Which of 10 crystals of space group P-3m1 that contain oxygen has a Debye temperature of 459.93 K, within 7.00 K? Calculations with SevenNet-l3i5 in SevenNet 0.13.0 are run for one candidate at a time. The volume per atom of every candidate is known from earlier calculations. The following table collects these values.

| candidate | volume per atom (Å³) |
|---|---|
| Ag8OF3 | 15.512 |
| Ba2SrSn3O9 | 14.425 |
| ScAlCu2O4 | 11.622 |
| LuGa2InO6 | 12.060 |
| ScGaCu2O4 | 12.182 |
| Gd8Se3SO8 | 18.076 |
| BaSr2HfTi2O9 | 13.158 |
| ScInCu2O4 | 13.611 |
| LaYMn2O6 | 13.792 |
| Ti2SnPb3O9 | 13.174 |

Among crystals of space group P-3m1 that contain oxygen, a larger volume per atom mostly goes with a smaller value of the Debye temperature, according to earlier results. The search uses this relation.

The first candidate is ScInCu2O4. Its Debye temperature comes out as 373.29 K.

The value falls short of the target, so the search moves to a smaller volume per atom. The next candidate, LuGa2InO6, has 12.060 Å³. It yields 461.78 K.

With this result the sought crystal is found. The search is complete.